Calculations with VASP at the PBEsol level were used to find the pressure for which the lattice parameter c of InCuSnO4 (Pmc2_1) lies within 0.0020 Å of 5.3543 Å. Only a fixed set of settings could be run, namely 0, 2.5, 5, 7.5 and 10 GPa.

At 0 GPa, the first calculation yielded 5.3690 Å.

It is known that pressure usually shortens the lattice parameters. Because the current value was too high, this pointed to 2.5 GPa as the next setting, and the run there gave 5.3550 Å. The result meets the target of 5.3543 Å within the tolerance, which ended the search after two runs.